## Search over biaxial strain in the (0001) plane for a wanted band gap of In2SeS (P-6m2)

At which biaxial strain in the (0001) plane does the band gap of In2SeS (P-6m2) come to 0.760 eV, within 0.030 eV? Calculations with PBE+D3(BJ), run in VASP 6.6.1, are used to settle this. The available settings are -1.5, -0.75, 0, +0.75 and +1.5 %, and runs at any other setting are not possible.

The search begins at 0 %, where the calculation gives 0.510 eV. The value lies below the target. Since one run alone does not reveal the direction, a second run is made at +1.5 %, which gives 0.251 eV. A straight line through the last two runs reaches the target at about -1.45 %. The nearest available setting is -1.5 %, which gives 0.774 eV. The value is close enough to the target, and the workflow ends the search at this point.